For Al2SnO5 (P-1), the biaxial strain in the (001) plane giving a density of 4.710 g/cm³ (within 0.009 g/cm³) is determined by a series of SevenNet-l3i5 runs in SevenNet. Calculations are available for -1.6, -0.8, 0, +0.8 and +1.6 % only.

Starting at -0.8 %, a value of 4.836 g/cm³ is obtained.

It is known that stretching a crystal usually lowers its density. As the current value is too high, 0 % is run next and gives 4.792 g/cm³.

From the last two runs, a straight line suggests about +1.49 %. The closest setting available is +1.6 %, which yields 4.705 g/cm³.

With this, the tolerance is satisfied. In total, three runs were made.